Identifying a crystal with a given band gap among crystals of space group P-1

Which of 8 crystals of space group P-1 has a band gap of 0.339 eV (tolerance 0.050 eV)? Candidates are evaluated sequentially with LDA in VASP. All structures had been relaxed with rVV10 prior to these calculations.

Prior values of mean atomic mass for every candidate are given in the table below.

| candidate | mean atomic mass (u) |
|---|---|
| In2SiS3 | 58.98 |
| H9C11O | 7.49 |
| V2O5 | 25.98 |
| PdPtSe4O10 | 48.59 |
| H11C23S2O2F5 | 11.13 |
| PdPtS4O10 | 36.86 |
| PdPtTe4O10 | 60.74 |
| H12C20S | 8.62 |

The selection is guided by earlier results for crystals of space group P-1: in these, the band gap mostly falls as the mean atomic mass rises.

The search starts with H9C11O: 1.891 eV.

This is above the target, so the next candidate has a higher mean atomic mass: PdPtTe4O10, with a mean atomic mass of 60.74 u. It gives 0.380 eV.

This crystal is therefore identified as the one sought, and no further candidates are examined.